A screen of arsenic-doped crystals that contain phosphorus for a desired change in volume per atom

This section seeks, among 11 arsenic-doped crystals that contain phosphorus, a crystal whose change in volume per atom equals 0.941 % to within 0.040 %, with each candidate calculated in turn using PBE as implemented in the unnamed plane-wave code.

The table below gives the distance to the site's neighbours of the candidates, taken from earlier calculations.

```
candidate   crystal structure                                                              defect  mean distance to neighbours (Å)
Ga5InP6                    Cm                                          As-doped, cell of 24 atoms                             2.50
InTlP2S7                   C2                                          As-doped, cell of 33 atoms                             2.21
AlGa2In2P5              I-4m2                                          As-doped, cell of 50 atoms                             2.61
TaWMoP3                  P3m1                                          As-doped, cell of 24 atoms                             2.57
MnNiP                   P-62m                                          As-doped, cell of 27 atoms                             2.47
GaAlP2                    R3m                                          As-doped, cell of 28 atoms                             2.44
GaInSbP                  P3m1  As-doped, +2% biaxial strain in the (0001) plane, cell of 36 atoms                             2.67
LaFe4P12                 Im-3                                          As-doped, cell of 34 atoms                             2.37
Sr2Cu6P5               I4/mmm                                          As-doped, cell of 26 atoms                             2.53
SnP2O7                    P-1                                          As-doped, cell of 40 atoms                             2.28
GaInP2                   C2/m                                          As-doped, cell of 36 atoms                             2.76
```

Earlier results for arsenic-doped crystals that contain phosphorus show that those with a larger distance to the site's neighbours mostly have a smaller change in volume per atom, and this trend guides the choice of candidates.

The search begins with As-doped AlGa2In2P5, whose change in volume per atom comes out as 0.448 %. The result lies below the target, so the next candidate should have a smaller distance to the site's neighbours. This is As-doped Ga5InP6, whose distance to the site's neighbours is 2.50 Å, and it yields 1.019 %. A linear estimate from the two latest results gives a distance to the site's neighbours of about 2.52 Å for the target, and As-doped Sr2Cu6P5, which at 2.53 Å comes nearest among the remaining crystals, gives 1.425 %. Contrary to what the rule of thumb suggests, the value for As-doped Sr2Cu6P5 lies further from the target, and the distance to the site's neighbours clearly does not account for everything. The search proceeds nonetheless. With the value too high, the next choice is As-doped TaWMoP3, which has a larger distance to the site's neighbours of 2.57 Å and gives 0.959 %. The search therefore ends with this crystal, which matches the target of 0.941 % after four runs.